At which biaxial strain in the (001) plane does the volume per atom of TiTaRe2 (P2/m) come to 15.726 Å³, within 0.010 Å³? Calculations with PBE in VASP 6.6.1 answer this. Only the settings -1.5, -1, -0.5 and 0 % are available for this search.

The initial setting is -1 %, and the result is 15.653 Å³.

The current value is too low. It is known that stretching a crystal usually gives it more volume. This points the search to -0.5 %, and the run there gives 15.726 Å³. This meets the target of 15.726 Å³ within the tolerance, so no further run follows.